The aim is to establish the pressure for which the band gap of TiWO5 (I4mm) lies within 0.010 eV of 0.906 eV. To this end, runs at several settings were made with PBE in the unnamed code. It should be understood that results can be obtained solely at 0, 3, 6, 9 and 12 GPa.

The search begins at 12 GPa, where the value obtained is 0.961 eV. The next run uses 6 GPa and gives 0.847 eV. It was chosen because the first run, at a setting at one end of the range, had given a value that was too high, which left only settings on one side. On a linear estimate from the preceding two runs, the target should be met near 9.1 GPa. The next run is at 9 GPa, the nearest setting available, and gives 0.901 eV. The deviation from the target is within the tolerance, and the search ends here.